# Target minimum direct gap in crystals of four elements

Goal: find one of 11 crystals of four elements with a minimum direct gap of 0.61 eV, within 0.06 eV. Candidates are calculated one by one with PBE+D3 in GPAW. Structure relaxation was done with r2SCAN prior to the calculations listed here.

For all candidates, the mean atomic mass is known in advance:

```
candidate,structure,mean atomic mass (u)
BeCdSn2P4,I-4,60
CaMg2CdSe4,Cm,65
Zn2CdHg2S5,Imm2,80
Al2GaSb2As,Imm2,74
AlGa2In2As5,Cm,77
NaCuH2S2,Pccm,25
Al8In2Sb5P5,Cm,60
Na3SbSeS3,R3m,46
CsSnI2Br,P4/mmm,117
Zn2CdHgS4,P3m1,72
GaInAg2Se4,I-4,90
```

In earlier results for crystals of four elements, the mean atomic mass and the minimum direct gap mostly move in opposite directions. A higher mean atomic mass points to a smaller minimum direct gap. This guides the search.

First we calculate CaMg2CdSe4. The minimum direct gap is 1.95 eV.

This is too high. So a crystal with a higher mean atomic mass is next: CsSnI2Br, with 117 u. It gives 0.33 eV.

This falls short. The next candidate, GaInAg2Se4, has a lower mean atomic mass of 90 u. Its result is 0.19 eV.

The result for GaInAg2Se4 moved away from the target, against the rule of thumb. So mean atomic mass is not all that counts. The search goes on. To raise the value, the next candidate has a lower mean atomic mass. This is Al2GaSb2As at 74 u, giving 0.58 eV.

This crystal meets the target of 0.61 eV. The search ends here.